For AlInSbAs (Pmm2), the density depends on the biaxial strain in the (001) plane. The search seeks a density of 4.783 g/cm³, within 0.004 g/cm³. The calculations use CP2K with PBEsol. Calculations are available only at -1, -0.5, 0, +0.5 and +1 %.

The search starts at -1 %. This gives 4.861 g/cm³. The last result was too high. In general, stretching a crystal usually lowers its density. This led to 0 % as the next setting, with a result of 4.815 g/cm³. A straight line through the last two runs reaches the target at about +0.70 %. The nearest available setting is +0.5 %. It gives 4.793 g/cm³. The step went in the right direction but fell short. At +1 %, further along, the value is 4.771 g/cm³. The search ended without a suitable setting. The settings +0.5 % and +1 % are neighbours, and the target lies between their results. Neither result is within the tolerance. The closest is +0.5 %, with 4.793 g/cm³. Linear interpolation places the target of 4.783 g/cm³ at about +0.73 %.